A search over the strain along a shortest lattice vector under uniaxial stress for the band gap of Mo2Se3S (single layer)

The band gap of Mo2Se3S (single layer) depends on the strain along a shortest lattice vector under uniaxial stress, and the task is to find the setting at which it equals 1.51 eV within 0.01 eV. All calculations use PBEsol in VASP. Runs can be carried out only at 0, +0.8, +1.6 and +3.2 %, so the answer has to be found among these settings.

The initial run is made at 0 % and gives 1.60 eV. The search began at one of the two extreme settings, and the value obtained there was too high. This leaves only the settings on a single side as options, and +0.8 % was run next. It gave 1.58 eV.

By a linear estimate from the two most recent runs, the target lies at about +3.60 %. The calculation at the nearest available setting, +3.2 %, gives 1.48 eV. The target is enclosed by the runs at +0.8 % and +3.2 %. A calculation at +1.6 %, which lies between them, gives 1.55 eV. Between the neighbouring settings +1.6 % and +3.2 %, the result passes through the target of 1.51 eV, but neither setting itself lies within the tolerance. A straight line between their results suggests the target would be reached at about +2.51 %. The closest actual result is that of +3.2 %, namely 1.48 eV.